## Control of the density of KAlSiO4 (P31c) through the biaxial strain in the (0001) plane

At which biaxial strain in the (0001) plane does the density of KAlSiO4 (P31c) come to 2.64 g/cm³, within 0.01 g/cm³? We answered this with PET-OMat-S calculations in UPET 0.3.1. Only -3, -2, -1 and 0 % are available as settings for the runs.

Starting at 0 %, we obtain 2.51 g/cm³. It is known that stretching a crystal usually lowers its density. The result so far was too low, so the next setting was -2 %. This gave 2.60 g/cm³. A straight line through the last two runs reaches the target at about -2.9 %. The nearest available setting is -3 %, which gives 2.64 g/cm³. The search ends at -3 %, which gives 2.64 g/cm³. This took three runs.